Dependence of the mean nearest-neighbour distance of Sn4Pb2Te3Se3 (P2/m) on the biaxial strain in the (001) plane

The question here is which biaxial strain in the (001) plane gives Sn4Pb2Te3Se3 (P2/m) a mean nearest-neighbour distance of 3.033 Å, within 0.003 Å. It is answered by a series of PBEsol calculations in VASP. Calculations are available only at the settings -3.6, -2.4, -1.2 and 0 %.

At 0 %, the first calculation yields 3.040 Å. At this stage the value was too high. It is known that stretching a crystal usually moves its atoms apart. The search therefore turned to -1.2 %, and the result was 3.027 Å. Although the target of 3.033 Å lies between the results for -1.2 % and 0 %, which are adjacent settings, neither result is within the tolerance. Of the two, -1.2 % comes closest, giving 3.027 Å. Interpolating linearly between them, the target would be reached at about -0.6 %.